**Finding the right biaxial strain in the (001) plane for a chosen minimum direct gap in Si3N4 (I-43d)**

The goal is a minimum direct gap of 6.370 eV for Si3N4 (I-43d), give or take 0.005 eV. The question is what biaxial strain in the (001) plane gets there. We use PBE0@PBE calculations in GPAW to find out. A separate method, PBEsol, was used earlier to relax the crystal structures. Runs were possible at a fixed set of settings only. These were 0, +0.5, +1 and +1.5 %.

At 0 %, the calculation gives 6.440 eV.

The first run sat at one end of the range of settings, and its value was too high. That leaves only settings on one side. The next run uses +1 %. It gives 6.372 eV. The value is within the tolerance. No further runs are needed.